The goal is a crystal with a minimum direct gap of 2.361 eV, within 0.070 eV. The candidates are 9 crystals of space group Pnma that contain tellurium. We compute them one after another with PBEsol in GPAW 26.7.0.

For guidance, the known mean atomic mass of each candidate appears below.

| candidate | mean atomic mass (u) |
|---|---|
| Cs2Te | 131.14 |
| NaLiTe | 52.51 |
| KNaTe | 63.23 |
| CuBiTe2 | 131.93 |
| K2Te3 | 92.20 |
| RbTlTe | 139.15 |
| BaHfTe3 | 139.72 |
| Rb2Te | 99.51 |
| BiSbTe3 | 142.71 |

Earlier results for crystals of space group Pnma that contain tellurium show that a higher mean atomic mass mostly goes with a smaller minimum direct gap. This trend guides the choice of candidates. K2Te3 is calculated first. The result is 0.764 eV. The result undershoots. A lower mean atomic mass should help, so we take NaLiTe (52.51 u). It returns 2.343 eV. With this result inside the tolerance, the search identifies this crystal and stops.